To find which of 11 crystals of two elements reaches a longitudinal speed of sound of 3.548 km/s within 0.200 km/s, the candidates are calculated one by one with PET-OMAD-S in UPET 0.3.1.

Earlier calculations give the mean nearest-neighbour distance of each candidate, as listed below.

```
candidate     structure  mean nearest-neighbour distance (Å)
LiPt            WC type                                2.622
RuP4             P2_1/c                                2.216
NbPd3            I4/mmm                                2.743
Ag3As          P6_3/mmc                                2.635
PtRu3        Cu3Au type                                2.686
SrMg          CsCl type                                3.572
Y2Se3              R-3c                                2.802
Ca2Sb            I4/mmm                                3.171
Ag3As        Cu3Au type                                2.887
CrB            I4_1/amd                                1.953
Na2S       antifluorite                                2.818
```

The choice of the next candidate draws on earlier results for crystals of two elements: there, a larger mean nearest-neighbour distance mostly accompanies a lower longitudinal speed of sound. First, CrB is calculated, giving a longitudinal speed of sound of 9.227 km/s. The result is too high, so the next candidate should have a larger mean nearest-neighbour distance: SrMg, at 3.572 Å, which gives 3.665 km/s. The tolerance is satisfied, which identifies this crystal as the one the search was looking for.